Our aim is a volume per atom of 11.480 Å³ for ZrTa5C6 (P-3m1), within 0.008 Å³. The setting to vary is the strain along [11-20] under uniaxial stress, and each run is a PET-OMat-S calculation in UPET 0.3.1. Runs can be done at -1, 0, +1 and +2 %, but not at any setting in between or beyond.

We start at -1 % and get 11.430 Å³. So far the value is too low. Since stretching a crystal usually gives it more volume, the next setting to try is 0 %, which gives 11.485 Å³. This result is close enough, so no further runs are needed.